The question is which share of N replaced by P brings the volume per atom of AlBN2 (P-4m2) to 8.46 Å³, within 0.40 Å³. Runs with PET-OMat-S in UPET 0.3.1 are used to find it. The search is restricted to 0, 25, 50, 75 and 100 %, since runs are possible at these settings alone.

A first calculation is made at 25 %. It yields 9.94 Å³. Since the value is too high and one run gives no direction, the next run is at 0 %. It yields 8.20 Å³. This value is within the tolerance. The search ends after two runs. Interpolation between the calculated points gives about 3.7 % for exactly 8.46 Å³.